## Which strain along [111] under uniaxial stress gives Ba2ZrTiO6 (Fm-3m) the volume per atom I wanted

I searched for the strain along [111] under uniaxial stress at which the volume per atom of Ba2ZrTiO6 (Fm-3m) comes to 13.63 Å³, with a tolerance of 0.01 Å³, running rigid-ion Morse in LAMMPS. Keep in mind that I can only compute at -1.5, -1, -0.5 and 0 %.

I started at 0 % and got 13.71 Å³.
The current value is too high. I went to -0.5 % because stretching a crystal usually gives it more volume, and that run returned 13.67 Å³.
From a linear estimate on the last two runs, the target should be at about -1.00 %. I went with -1 %, the nearest option, and it gives 13.64 Å³.
Since this is within the tolerance, I ended the search here.